This study searches for the biaxial strain in the (0001) plane that brings the mean nearest-neighbour distance of SnSiO4 (P312) to 1.7516 Å, to within 0.0008 Å, using rigid-ion Morse calculations in LAMMPS. Runs can be performed at -3, 0, +1.5 and +3 %, and at no settings in between.

At 0 %, the first calculation gives a value of 1.7470 Å. At this point the result is too low. It is known that stretching a crystal usually moves its atoms apart. This points the search toward +1.5 %, where the value is 1.7512 Å. This meets the target of 1.7516 Å within the tolerance, so the search stops after two runs.